# Finding the biaxial strain in the (100) plane at which Si3GeO8 (C2) reaches a given volume per atom

At which biaxial strain in the (100) plane does the volume per atom of Si3GeO8 (C2) come to 15.44 Å³, within 0.04 Å³? This is found out here by a series of calculations with MACE-MPA-0, carried out in MACE. For this question, the settings at which runs can be carried out are -2.4, -1.6, -0.8 and 0 %, and no others.

The first run is made at 0 %, and a value of 15.70 Å³ is obtained. A value that is too high has been obtained. As stretching a crystal usually gives it more volume, the next run is made at −1.6 %. This run yields 15.22 Å³. From the last two runs, a straight line gives about −0.87 % for the target. The closest available setting, −0.8 %, is chosen, and 15.46 Å³ is found. The required accuracy has been reached, and the search is finished with three runs.

A complete list of the runs, in the order in which they were made, is given below.

| strain (%) | volume per atom (Å³) |
|---|---|
| 0 | 15.70 |
| −1.6 | 15.22 |
| −0.8 | 15.46 |